In this protocol the biaxial strain in the (001) plane is varied until the minimum direct gap of Pb5SeS4 (C2/m), calculated with r2SCAN in GPAW, matches 0.541 eV within 0.009 eV. Only the settings -1.5, 0, +1.5 and +3 % are admissible in the runs, which means that the search proceeds over these values alone.

At 0 %, the starting point of the search, the result is 0.645 eV. The first value is above the target, and to learn which direction to take, we perform a second run at +1.5 %, where the result is 0.678 eV. Because the change took the value further from the target, the search turns to −1.5 %, on the other side, which yields 0.538 eV. The target of 0.541 eV is thus met within the tolerance, which concludes the search. If the runs are interpolated, the setting at which the value is exactly 0.541 eV comes to about −1.46 %.